Minimum direct gap of ScAlGaInO6 (R3) as a function of biaxial strain in the (0001) plane

Using VASP with PBE, we search for the biaxial strain in the (0001) plane that brings the minimum direct gap of ScAlGaInO6 (R3) to 3.47 eV within 0.04 eV. Calculations are available only at -3, -1.5, 0, +1.5 and +3 %.

A first calculation at 0 % yields 3.21 eV. Too low, but the trend is not yet known. A second run at -1.5 % yields 3.36 eV.

From a straight line through the last two points, the target lies near -2.6 %. The run at -3 %, closest to it, yields 3.45 eV. This is within tolerance of the target, and no further runs are needed.

Below, each run is listed in the order in which it was made.

\begin{tabular}{lr}
\hline
strain (\%) & minimum direct gap (eV) \\
\hline
0 & 3.21 \\
-1.5 & 3.36 \\
-3 & 3.45 \\
\hline
\end{tabular}